Selection of crystals that contain germanium by formation energy

The question considered here is which of 12 crystals that contain germanium has a formation energy of −0.516 eV/atom, within 0.090 eV/atom. The formation energy is calculated for one candidate at a time with PBE in VASP.

The table below gives, for each candidate, the volume per atom obtained in earlier calculations.

| candidate | volume per atom (Å³) |
|---|---|
| SiGe3 (P-3m1) | 22.8 |
| HfMn6Si2Ge4 (P6/mmm) | 13.7 |
| Si8Ge6Sn3Pb3 (Pm) | 26.7 |
| Ge3Sn (P-4m2) | 26.9 |
| Mg3Si2Ge2SnN8 (P1) | 12.2 |
| V3GeTe5Se (Fmm2) | 20.9 |
| Hf2SiGeO8 (C2/m) | 10.8 |
| AgGeB4 (Pmmm) | 10.6 |
| Si2Ge3Sn (Pmn2_1) | 24.4 |
| Si2GeSnO8 (Immm) | 9.6 |
| Ge2SnTe3 (P-3m1) | 29.0 |
| YGa2Fe6Ge4 (Cmcm) | 14.0 |

Earlier results for crystals that contain germanium show that those with a larger volume per atom mostly have a higher formation energy. This guides the choice of candidates.

The first calculation concerns Si2GeSnO8, and the result is −2.021 eV/atom.

A larger volume per atom is called for, as the last value was too low. For V3GeTe5Se, with a volume per atom of 20.9 Å³, the calculation gives −0.248 eV/atom.

The value lies above the target. The search therefore turns to YGa2Fe6Ge4, whose volume per atom of 14.0 Å³ is smaller, and obtains −0.270 eV/atom.

Being too high, this result points to a crystal with a smaller volume per atom. The choice falls on Mg3Si2Ge2SnN8 (12.2 Å³), which yields −0.608 eV/atom.

Drawing a straight line through the last two points, one expects the target at a volume per atom of roughly 12.7 Å³. HfMn6Si2Ge4, with 13.7 Å³, lies nearest to this and yields −0.338 eV/atom.

The search ends without a match. From the results so far and the rule that guided the search, the wanted crystal should have a volume per atom between 12.2 Å³ and 13.7 Å³. None of the untried candidates falls in that range. The closest result was that of Mg3Si2Ge2SnN8, at −0.608 eV/atom.